For CdGeI6 (P312), I determine with r2SCAN+D3(BJ) calculations in VASP the number of layers at which the electron affinity comes to 6.060 eV within 0.020 eV. For the crystal structures, I relied on a prior relaxation performed with PBE+D3(BJ). Calculations were feasible at 1, 2, 3 and 4 layers and at no other setting.

My first run, at 2 layers, gives 5.964 eV. This is too low, and a single run does not show which direction to take, so I run a second calculation at 1 layer. It gives 5.800 eV. The last step went in the wrong direction, so I turn to 4 layers, on the other side. This gives 6.101 eV. The target lies between the results at 2 layers and 4 layers, so I run at 3 layers next. This gives 6.055 eV. The result agrees with 6.060 eV within the tolerance, which concluded the search. In total I made four runs.